To find the strain along [0001] under uniaxial stress at which the electronic permittivity of BaTiO3 (R3m) comes to 5.59 within 0.01, we ran PBE calculations in the unnamed plane-wave code. The possible settings were -1.5, -1, -0.5 and 0 %, and runs were restricted to these.

A first run was made at -0.5 % and gave 5.57. Because the value was too low and one run gave no direction, we made a second run at -1 %. It came out at 5.62. Results for -1 % and -0.5 %, two neighbouring settings, enclosed the target of 5.59. Both lay outside the tolerance, so the search stopped without a match. Of the two, -0.5 % was closer with 5.57, and a linear estimate put the target at about -0.70 %.